## Which of the crystals that contain selenium has the wanted minimum direct gap

The goal is a minimum direct gap of 1.6 eV, with a tolerance of 0.1 eV, among 13 crystals that contain selenium. We work through them one by one with LDA calculations in GPAW.

What we already know for every candidate is the mean atomic mass, listed here.

<table>
<tr><th>candidate</th><th>mean atomic mass (u)</th></tr>
<tr><td>MgZnSe2 (P6_3mc)</td><td>61.9</td></tr>
<tr><td>NaLiSe (P4/nmm)</td><td>36.3</td></tr>
<tr><td>MgZn5Se6 (P3m1)</td><td>68.8</td></tr>
<tr><td>MgZnCd2Se4 (P3m1)</td><td>78.8</td></tr>
<tr><td>BiSbTeSe2 (R3m)</td><td>123.3</td></tr>
<tr><td>Zn8Te2Se3S3 (P3m1)</td><td>69.5</td></tr>
<tr><td>WSeS (P-6m2)</td><td>98.3</td></tr>
<tr><td>Na2Bi2Se3S (Imm2)</td><td>91.6</td></tr>
<tr><td>MgZnSe2 (R3m)</td><td>61.9</td></tr>
<tr><td>K2Pb2Se5 (C2/c)</td><td>98.6</td></tr>
<tr><td>Cd3SeS2 (P3m1)</td><td>80.1</td></tr>
<tr><td>LiAl2AgSe4 (I-4)</td><td>60.6</td></tr>
<tr><td>CaSe (rock salt)</td><td>59.5</td></tr>
</table>

Among crystals that contain selenium, a higher mean atomic mass has mostly gone with a smaller minimum direct gap in earlier results, so we can use the mean atomic mass as a guide.

The first candidate is Na2Bi2Se3S, which gives 0.6 eV. The result is below the target, so we pick a crystal with a lower mean atomic mass, namely MgZnSe2 (P6_3mc) at 61.9 u, and get 1.6 eV. That is within the tolerance, so this crystal is the one we were looking for, found after two runs.